### Which of the crystals that contain carbon has the wanted density

The task: among 9 crystals that contain carbon, find one with a density of 5.3 g/cm³, within 0.2 g/cm³. Each candidate is calculated in turn with MACE-MPA-0 in MACE. The mean atomic mass of each candidate is already known:

| candidate | mean atomic mass (u) |
|---|---|
| SiC (R-3m) | 20 |
| MoSiC2 (P-4m2) | 37 |
| Mn6AlAuC2 (P4/mmm) | 58 |
| Cu3HgC (Pm-3m) | 81 |
| Ti3CN2 (Immm) | 31 |
| Zr3HfC4 (Cmmm) | 63 |
| Nb3CO2 (P-3m1) | 54 |
| HfTa4NbC2N4 (P3m1) | 90 |
| Ge2Pb5C3 (P3m1) | 122 |

For crystals that contain carbon, earlier results help. When the mean atomic mass is higher, the density is mostly higher as well. The choice follows this trend. We start with SiC. The result is 3.0 g/cm³. The value is below the target. Next is MoSiC2, with a higher mean atomic mass of 37 u. It gives 5.3 g/cm³. This is within the tolerance. It is the crystal we were looking for.